### Tuning the volume per atom of Zr2HfMoC2N2 (Cm) by biaxial strain in the (001) plane

We seek the biaxial strain in the (001) plane that brings the volume per atom of Zr2HfMoC2N2 (Cm) to 12.467 Å³, within 0.020 Å³, using r2SCAN calculations in VASP 6.6.1. Restriction: the setting is limited to 0, +0.75, +1.5 and +2.25 %.

Starting at +1.5 %: 12.592 Å³. The value is too high. Given that stretching a crystal usually gives it more volume, the appropriate next setting is +0.75 %. The run with +0.75 % gives 12.478 Å³. This is close enough to the target, and the search ends here after two runs.